Finding the share of As replaced by P that gives GaAs (zinc blende) a chosen Young's modulus

For GaAs (zinc blende), the task is to find the share of As replaced by P at which the Young's modulus equals 115 GPa to within 1 GPa. The runs below are PBEsol calculations done in VASP. Keep in mind that the settings are fixed in advance. Only 0, 25, 50, 75 and 100 % can be used.

The search begins with a run at 25 %, which gives 113 GPa.

The result lies too low. One point alone does not show the trend, so we add a run at 50 %, which yields 119 GPa. Since 25 % and 50 % are neighbours and their results bracket 115 GPa without either being close enough, no setting satisfies the tolerance. We report 25 % as the closest, with 113 GPa, and note that linear interpolation gives about 33 % for the target.